Problem: find one of 10 crystals of space group P2_1/m that contain nitrogen with a density of 6.244 g/cm³, allowing 0.200 g/cm³. Calculations use PBE in GPAW, one candidate at a time.

Each candidate's mean atomic mass, known in advance, is given below.

```
candidate,mean atomic mass (u)
Zr2HfN3,67
Ge2SiN4,33
HfGe2N4,54
Si2GeN4,26
Hf2GeN4,69
Ge2SnN4,46
BaCSNCl,46
GeSn2N4,52
BaTeCNCl,65
BaCNClO,43
```

Among crystals of space group P2_1/m that contain nitrogen, a higher mean atomic mass mostly goes with a higher density, according to earlier results. The search uses this rule.

For Hf2GeN4, the first candidate, the calculation gives 7.645 g/cm³. The result exceeds the target. We therefore choose HfGe2N4, whose mean atomic mass is lower (54 u), and obtain 6.372 g/cm³. This is the required crystal. The search took two runs.